The pressure at which the change in volume per atom of MgSe (wurtzite) reaches −2.88 %, within 0.30 %, is determined from calculations with PBEsol in VASP. Runs can be carried out at 1.5, 3, 4.5 and 6 GPa and at no other settings.

The search is started at 3 GPa, which yields −5.43 %.
As the value is too low and one run gives no indication of the direction to take, the calculation is repeated at 4.5 GPa, yielding −7.67 %.
The last two runs define a straight line that meets the target near 1.3 GPa. The closest setting that can be used is 1.5 GPa, which gives −2.90 %.
This is within the tolerance of the target, −2.88 %, and the search was ended after three runs.